Question: at which strain along [1-100] under uniaxial stress does the Fermi velocity of TaWC2 (R-3m) reach 7.362 ×10⁵ m/s, within 0.030 ×10⁵ m/s? Calculations with PBEsol in VASP answer it. Runs are available only at -0.8, 0, +0.8 and +1.6 %.

The first run is at 0 %. It gives 7.542 ×10⁵ m/s. The value is above the target. With one run the direction is not known, so the second run is at +0.8 %. Result: 7.422 ×10⁵ m/s. Right direction, but not far enough. So the next run is at +1.6 %. Result: 7.284 ×10⁵ m/s. No setting meets the target. The target of 7.362 ×10⁵ m/s lies between the results for +0.8 % and +1.6 %, but neither is within the tolerance. The closest is +0.8 %, with 7.422 ×10⁵ m/s. A straight line between the two results reaches 7.362 ×10⁵ m/s at about +1.15 %.